The task is to find the biaxial strain in the (001) plane that brings the volume per atom of LuNi2B2C (I4/mmm) to 10.312 Å³ within 0.020 Å³. I use CHGNet 0.3.0 in the chgnet package for each run. Runs are only possible at -1.5, 0, +1.5 and +3 %.

A first run at +3 % yields 10.697 Å³.

With the value too high, I use the fact that stretching a crystal usually gives it more volume and pick +1.5 % next. This gives 10.568 Å³.

A linear estimate from the last two runs puts the target at about -1.5 %. I use the nearest setting, -1.5 %, and obtain 10.322 Å³.

The result lies within the tolerance, and I end the search.